# Searching among crystals that contain cadmium for a particular formation energy

The task: find among 13 crystals that contain cadmium one whose formation energy is −0.1340 eV/atom, within 0.0200 eV/atom. I worked through the candidates one at a time with TM in VASP. Each candidate's mean atomic mass was available before the search:

```
candidate    structure  mean atomic mass (u)
MnCd2           P4/mmm                 93.25
AlCd2CuSe4         I-4                 78.90
Cd3PbTe4         Pm-3m                131.85
AlCdCuHgSe4        I-4                 89.93
BeCd5Te4Se2       P3m1                103.28
RbCdP           P4/nmm                 76.28
KCdP            P4/nmm                 60.83
Zn3CdSe4         P-4m2                 78.05
Cd5HgTe4Se2       P3m1                119.25
Y3CdN            Pm-3m                 78.63
Cd7Pd3           Im-3m                110.61
CsCdP           P4/nmm                 92.10
HgCdSe2          P-4m2                117.74
```

To pick the next candidate, I leaned on a pattern seen in earlier results for crystals that contain cadmium: where the mean atomic mass is higher, the formation energy is mostly higher as well.

The first candidate is Zn3CdSe4, and its formation energy comes out as −0.5776 eV/atom. The value is too low, so the next candidate has a higher mean atomic mass: Cd7Pd3, at 110.61 u, giving −0.1207 eV/atom. With this, the search is over: this crystal is the one I was after.